Which of 9 films with (110) faces that contain palladium has a net spin moment per atom of 1.06 μB, within 0.05 μB? To find out, the net spin moment per atom is calculated with PBE in SIESTA, one candidate at a time. Before these calculations, the crystal structures were relaxed with PBEsol.

From earlier calculations, the density of states near the Fermi level of each candidate is already known:

```
candidate	crystal structure	film	DOS within 0.2 eV of the Fermi level (states/eV per atom)
NiPd(110)	–	8 Å, Ni at the surface	1.637
Mn2NiPd(110)	–	8 Å, Mn at the surface	0.545
Ni3Pd(110)	–	8 Å, Pd at the surface	1.701
Co2NiPd(110)	Pmmm	4.2 Å	1.214
MnCoNiPd(110)	Pmm2	8.5 Å	0.900
CoNiPd(110)	I4mm	3.7 Å	1.343
Ni6PdPt(110)	–	8 Å, Pt at the surface	1.704
NiCuPd2(110)	–	8 Å, Cu at the surface	1.383
NiAuPd2(110)	–	8 Å, Au at the surface	1.347
```

A pattern from earlier results for films with (110) faces that contain palladium helps here: those whose density of states near the Fermi level is higher mostly have a net spin moment per atom that is smaller.

We begin with NiCuPd2(110). Its net spin moment per atom comes out as 0.31 μB.

The result is too low. Aiming higher, we pick a candidate with a lower density of states near the Fermi level, namely MnCoNiPd(110) with 0.900 states/eV per atom, and obtain 1.63 μB.

The last two results, taken along a straight line, suggest a density of states near the Fermi level of about 1.109 states/eV per atom. Among the remaining candidates, Co2NiPd(110) with 1.214 states/eV per atom lies closest. Its result is 1.19 μB.

A straight-line estimate from the last two runs calls for a density of states near the Fermi level of around 1.307 states/eV per atom. Next comes CoNiPd(110), the nearest remaining candidate at 1.343 states/eV per atom, which gives 1.03 μB.

That is close enough to the target to end the search, after four runs, with this crystal.